## Search among crystals of space group R3m for a target formation energy

A formation energy of −0.49 eV/atom, to within 0.06 eV/atom, is the aim of a search among 11 crystals of space group R3m. Candidates are calculated one at a time with PBEsol in Quantum ESPRESSO.

Values of the mean nearest-neighbour distance, obtained in earlier calculations, are given for each candidate in the following table.

```
candidate   mean nearest-neighbour distance (Å)
Al7As6P                                   2.437
Ga7AsP6                                   2.359
ZnCuTeS                                   2.317
BePb3SeS3                                 2.523
ZnHg2PbTe4                                2.793
AlCuO2                                    1.823
ZnSiP2                                    2.244
TiVCN                                     2.069
AlHgSbSe                                  2.546
Mg4Zn3O7                                  2.111
ZnHgS2                                    2.373
```

For crystals of space group R3m, a larger mean nearest-neighbour distance has mostly been found together with a higher formation energy. The next candidate is chosen on this basis.

Mg4Zn3O7 is calculated first and yields −2.18 eV/atom. This is too low, so a crystal with a larger mean nearest-neighbour distance is taken next: ZnHg2PbTe4, with 2.793 Å. It gives −0.15 eV/atom. Since the target has been exceeded, AlHgSbSe is chosen for its smaller mean nearest-neighbour distance of 2.546 Å, and it gives −0.24 eV/atom. As the value is too high, BePb3SeS3 is calculated next, its mean nearest-neighbour distance being smaller at 2.523 Å. The result is −0.40 eV/atom. Too high a value is obtained, so the search moves to a smaller mean nearest-neighbour distance. For Al7As6P, with 2.437 Å, the result is −0.45 eV/atom. This crystal is therefore the one sought, and the search is ended.